The task in this entry is to find, among 10 crystals that contain tellurium, one whose band gap is 1.9 eV within 0.1 eV. Each candidate is calculated separately with MVS in VASP. The structures used here had been relaxed beforehand with r2SCAN, not with the method of the calculations themselves. Known beforehand is the mean atomic mass of each candidate. It is listed here.

\begin{tabular}{lrr}
\hline
candidate & structure & mean atomic mass (u) \\
\hline
Cd5HgTe6 & P31m & 127 \\
Mg2TeSe & R-3m & 64 \\
Cd2HgTe3 & Cmc2\_1 & 135 \\
Zn4Te2SeS & P3m1 & 78 \\
Pt2TeSe & P4/mmm & 149 \\
CdHg5Te6 & P31m & 157 \\
Sr2TeSe & R-3m & 95 \\
MgCdTe2 & I-42d & 98 \\
MgTe & wurtzite & 76 \\
Hg4Te2SeS & P3m1 & 146 \\
\hline
\end{tabular}

The choice is guided by a trend seen earlier for crystals that contain tellurium. Where the mean atomic mass is higher, the band gap is mostly smaller.

Beginning with Cd5HgTe6, I get 2.1 eV. The value exceeds the target. Next comes Hg4Te2SeS, with a higher mean atomic mass of 146 u, and it gives 0.2 eV. Drawing a straight line through the two latest results, I expect the target at a mean atomic mass of roughly 129 u. Among those left, Cd2HgTe3, at 135 u, is nearest, and I obtain 1.9 eV. This crystal meets the target of 1.9 eV, so the search ends here.